This search looks for the share of Lu replaced by Y at which the lattice parameter a of LuNiSb (half-Heusler) hits 6.2079 Å to within 0.0040 Å, using PBEsol as implemented in VASP 6.6.1. Only 0, 25, 50, 75 and 100 % are available as settings for a run.

At 50 % the result is 6.2290 Å. That is too high, and a single run does not tell us which way to go, so we make a second run at 0 %. It gives 6.1840 Å. The linear estimate from the two latest results is about 27 %. At 25 %, the nearest available setting, the result is 6.2069 Å. The result lies within the tolerance, and we stop the search at this point.

For reference, here are all the runs from this entry, in the order they were done.

| share replaced (%) | a (Å) |
|---|---|
| 50 | 6.2290 |
| 0 | 6.1840 |
| 25 | 6.2069 |